Searching crystals that contain gallium for a given effective electron mass

Problem: find a crystal among 10 crystals that contain gallium with an effective electron mass of 0.17 mₑ, within 0.01 mₑ. Method: calculate the effective electron mass with LDA in SIESTA, candidate by candidate. All crystal structures had first been relaxed with PBEsol, and the calculations start from these. We begin from earlier calculations, which give the following minimum direct gap for the candidates.

| candidate | structure | minimum direct gap (eV) |
|---|---|---|
| Ga3InO6 | R3 | 2.22 |
| Ga5In2N7 | I-4m2 | 0.89 |
| Ga6SbAsP4 | Pm | 0.40 |
| Sc2GaN3 | P-3m1 | 1.90 |
| AlGaInP3 | P3m1 | 1.00 |
| Al3GaO6 | R3 | 4.87 |
| GaN | wurtzite | 2.05 |
| ScAlGa2N4 | P-42m | 3.03 |
| AlGaInN3 | Cm | 1.51 |
| AlGaIn4P6 | P3m1 | 0.61 |

For crystals that contain gallium, earlier results show that minimum direct gap and effective electron mass mostly rise together: a larger minimum direct gap usually means a larger effective electron mass. The choice follows from this. The first candidate is AlGaIn4P6, with an effective electron mass of 0.11 mₑ. Too low. A larger minimum direct gap should help, so the next candidate is AlGaInN3, with a minimum direct gap of 1.51 eV. It gives 0.18 mₑ. Since this result lies within the tolerance, this crystal is the one sought.